# Selection of a crystal with a specified minimum direct gap from crystals that contain nitrogen

It was to be determined which of 10 crystals that contain nitrogen has a minimum direct gap of 3.6 eV within 0.1 eV. Candidates were calculated one after the other using GPAW at the HSE06@PBE level. The crystal structures had been relaxed beforehand with PBE.

The table below gives the previously known mean atomic mass of each candidate.

| candidate | structure | mean atomic mass (u) |
|---|---|---|
| Sn3N4 | Fd-3m | 58.9 |
| YGa9In2N12 | P1 | 46.4 |
| HfSi2PbN4O2 | P1 | 53.0 |
| NaAgN2O4 | Cm | 27.9 |
| Si2N2O | Cmc2_1 | 20.0 |
| Al3PN2 | Cmc2_1 | 23.3 |
| B6Sb5N | P31m | 57.3 |
| Al2InN3 | Cm | 35.1 |
| GaIn2N3 | Cmc2_1 | 56.9 |
| Ga4N3F3 | C2 | 37.8 |

Among crystals that contain nitrogen, a higher mean atomic mass has mostly been found together with a smaller minimum direct gap in earlier results. The choice of the next candidate is guided by this.

A first calculation for GaIn2N3 gave 1.1 eV.

Since the last result was too low, a candidate with a lower mean atomic mass was taken. For Al2InN3 (35.1 u), 2.9 eV was obtained.

Drawing a straight line through the previous two results pointed to a mean atomic mass of about 26.6 u. Among those left, NaAgN2O4 (27.9 u) was closest. Its result was 3.6 eV.

The target of 3.6 eV is thus met within the tolerance, and the search is concluded after three runs.